At which strain along [0001] under uniaxial stress does the mean nearest-neighbour distance of Al3AsP2 (P3m1) come to 2.3803 Å, within 0.0009 Å? This is determined here by calculations with PBE+D3(BJ), carried out in CP2K 2026.2. Runs can be performed at -1, -0.5, 0, +0.5 and +1 %, and at no settings in between.

We start at 0 %, where the calculation yields 2.3752 Å. At this point the result is too low. It is known that stretching a crystal usually moves its atoms apart. This points the search toward +1 %, where the value is 2.3842 Å.

A linear estimate from the last two results places the target near +0.57 %, so the next run is at +0.5 %, the closest available setting. It yields 2.3797 Å. This is within the tolerance of the target, so the search ends here.